Among 11 crystals that contain silicon, a crystal is sought whose formation energy equals -2.831 eV/atom to within 0.100 eV/atom. Candidates are calculated one after the other with MACE-MPA-0 in MACE.

For each candidate, the volume per atom has been obtained in earlier calculations. These values are as follows.

```
candidate           volume per atom (Å³)
Si2Ge3Sn (Cm)                      23.97
Mg4HfSiO8 (C2/m)                   11.03
Zr2HfSiO8 (Cmm2)                   11.71
Ni4Ru4Si5Ge3 (Pm)                  13.58
NiAg2PtSi4 (Pm)                    17.13
Nb3Co3Si2Ge (P-6)                  13.76
ZrHfSiSnO8 (I-4m2)                 12.45
Si7Ge5 (Cm)                        21.51
Sr6SiGeO2 (Imm2)                   25.66
Sc2AlGaSiO8 (Cm)                   10.72
HfSi2GeSn2N8 (Cm)                  11.20
```

For crystals that contain silicon, earlier results indicate that the formation energy is mostly higher where the volume per atom is larger. The choice of the next candidate follows this.

1. A first calculation for Mg4HfSiO8 yields -2.950 eV/atom.
2. Since the value is too low, a candidate with a larger volume per atom follows, namely Zr2HfSiO8 with 11.71 Å³. The calculation gives -3.265 eV/atom.
3. For Zr2HfSiO8, the result deviates further from the target, which the rule of thumb does not predict. Factors other than the volume per atom evidently contribute, and the search continues. With the value too low, Ni4Ru4Si5Ge3 is chosen next for its larger volume per atom of 13.58 Å³. Its result is -0.444 eV/atom.
4. A straight line through the last two results puts the target at a volume per atom of about 12.00 Å³. Of the remaining candidates, ZrHfSiSnO8 comes nearest (12.45 Å³), and it gives -2.863 eV/atom.

Having reached the target after four runs, the search ends with this crystal.